The task is to find, among 12 crystals of space group R3m, one whose effective electron mass equals 0.167 mₑ within 0.030 mₑ. Each candidate is calculated in turn with VASP at the r2SCAN level. The crystal structures were relaxed beforehand with PBE+D3(BJ). In the following table, the band gap known from earlier calculations is shown for each candidate.

| candidate | band gap (eV) |
|---|---|
| GaInTeSe | 0.76 |
| MoS2 | 0.87 |
| ScSbSe3 | 0.89 |
| MoAsF | 1.29 |
| LaYGeI2 | 0.48 |
| MoSe2 | 0.85 |
| GaInSe2 | 0.75 |
| Ga4Se3S | 1.38 |
| Bi3SbS6 | 0.66 |
| Zr2BrN2Cl | 1.89 |
| SbAsTe2S | 0.38 |
| WSeS | 0.95 |

Earlier results for crystals of space group R3m show that a larger band gap mostly goes with a larger effective electron mass. This is used to guide the choice of candidates.

1. A first calculation is made for MoS2, giving 0.605 mₑ.
2. Too high a value calls for a smaller band gap, and SbAsTe2S, with 0.38 eV, is calculated next, yielding 0.155 mₑ.

Accordingly, SbAsTe2S is the crystal sought, its value of 0.155 mₑ meeting the target of 0.167 mₑ.